Aim: find the pressure at which YAlInN3 (P4mm) has a mean nearest-neighbour distance of 2.1380 Å (tolerance 0.0010 Å). Method: MACE-MPA-0, run in MACE. Possible settings for the runs: 0, 3, 6 and 12 GPa only.

At 0 GPa the result is 2.1401 Å.

3 GPa next, because the value is too high and pressure usually brings the atoms closer together. Result: 2.1343 Å. Result: no setting found. 0 GPa and 3 GPa bracket the target of 2.1380 Å but both miss it by more than the tolerance, and no setting lies between them. Best is 0 GPa (2.1401 Å). Linear estimate for the target: about 1.1 GPa.